**The formation energy of crystals of space group R32 and the search for a target value**

A formation energy of -2.181 eV/atom, within 0.100 eV/atom, is the target. The 14 candidates are crystals of space group R32, and each is calculated individually with PBEsol in VASP 6.6.1.

Earlier calculations provide the mean nearest-neighbour distance of the candidates. The following table summarises them.

| candidate | mean nearest-neighbour distance (Å) |
|---|---|
| LaAl2InO6 | 1.97 |
| KZn2BO3F2 | 1.77 |
| Mg5Pb | 3.19 |
| GaInTe3 | 2.83 |
| CsLiNb2S6 | 2.51 |
| ScAl2InO6 | 1.96 |
| ZrNb5N6 | 2.18 |
| BaNbAl2O6 | 1.98 |
| W3PN2 | 2.18 |
| Sc3AlO6 | 1.98 |
| SnSb5 | 3.18 |
| V2Ga3As3 | 2.57 |
| LaFe2SbO6 | 2.02 |
| LaYAl2S6 | 2.45 |

Earlier results for crystals of space group R32 point to a relation between mean nearest-neighbour distance and formation energy. A larger mean nearest-neighbour distance mostly comes with a higher formation energy. The search is guided by this relation.

GaInTe3 is calculated first. The result is -0.147 eV/atom. Since the result lies above the target, a crystal with a smaller mean nearest-neighbour distance is taken next: LaFe2SbO6, at 2.02 Å, which gives -1.828 eV/atom. Line through the last two results: mean nearest-neighbour distance ≈ 1.85 Å. Nearest candidate left is KZn2BO3F2 at 1.77 Å. It gives -2.175 eV/atom. This crystal is therefore the one that was sought.